For LaAlO3 (cubic perovskite), which share of La replaced by Y brings the volume per atom to 9.935 Å³, within 0.040 Å³? Each trial is a PBEsol calculation in the unnamed plane-wave code. The available settings are 0, 25, 50, 75 and 100 %. There are no runs at any other setting.

The first run is at 25 % and gives 10.531 Å³. Too high, and one run alone gives no direction. At 50 % the result is 10.331 Å³. Draw a straight line through the last two points: it hits the target near 99 %. We take 100 %, the closest setting, and get 9.931 Å³. Inside the tolerance. The search finishes after three runs.